We look for the strain along the line at right angles to a shortest lattice vector under uniaxial stress that brings the minimum direct gap of GeS (single layer) to 1.42 eV, to within 0.01 eV, with PBE calculations run in Quantum ESPRESSO 7.5. All crystal structures had been relaxed with PBEsol before these calculations. You can run the calculation at -0.8, 0, +0.8 and +1.6 %, but at no other setting.

The first run, at 0 %, gives 1.46 eV. The value is too high, and with only one run the direction is open, so a second run is made at −0.8 %. Result: 1.42 eV. That meets the target 1.42 eV within the tolerance. Search complete after two runs.